Which pressure puts the lattice parameter a of Sr2HfTiO6 (P4/mmm) at 5.7029 Å, allowing 0.0060 Å either way? Runs with PBE in CP2K provide the answer. Runs were possible at a fixed set of values, namely 0, 4, 8 and 12 GPa.

We start at 12 GPa. The result is 5.5823 Å. A known effect guides the next step: pressure usually shortens the lattice parameters. The value so far is too low. So the search moves to 8 GPa. That run gives 5.6185 Å. Drawing a straight line through the last two results points to about -1.3 GPa. The closest setting we can use is 0 GPa. It gives 5.7015 Å. The value falls within the tolerance. With three runs, the search is complete.

For reference, the following table collects each run from the text in its original order.

| pressure (GPa) | a (Å) |
|---|---|
| 12 | 5.5823 |
| 8 | 5.6185 |
| 0 | 5.7015 |